**Searching sheets that contain aluminium for a chosen ionisation energy**

Goal: among 11 sheets that contain aluminium, find one whose ionisation energy is 6.5 eV within 0.1 eV. Method: rev-vdW-DF2 calculations in VASP 6.6.1, one candidate after another.

The following table gives the band gap of the candidates, taken from earlier calculations.

| candidate | form | band gap (eV) |
|---|---|---|
| AlPN2 | 2 layers | 1.5 |
| ScAlCl6 | single layer | 3.8 |
| Al2InTlBr8 | single layer | 2.4 |
| AlHO2 | 2 layers | 4.1 |
| AlSe | 5 layers | 1.3 |
| Al2Ge2S5 | single layer | 0.1 |
| AlTlBr4 | single layer | 2.7 |
| AlClO | 2 layers | 5.7 |
| AlCl3 | 2 layers | 5.3 |
| AlIn2Se3 | single layer | 1.9 |
| Cr3AlCl4O4 | single layer | 0.9 |

The choice is guided by earlier results for sheets that contain aluminium. In these, the crystals with a larger band gap mostly also have a higher ionisation energy.

The first candidate is ScAlCl6. Its ionisation energy comes out as 8.1 eV.

This is too high, so the next candidate should have a smaller band gap. We take Cr3AlCl4O4, whose band gap is 0.9 eV. It gives 5.8 eV.

Linear estimate from the last two results: band gap about 1.8 eV. The nearest remaining candidate, AlIn2Se3 at 1.9 eV, gives 6.2 eV.

Linear estimate: a band gap of about 2.6 eV. Nearest candidate left: AlTlBr4, with 2.7 eV. Result: 6.5 eV.

This crystal meets the target of 6.5 eV within the tolerance. The search ends here, after four runs.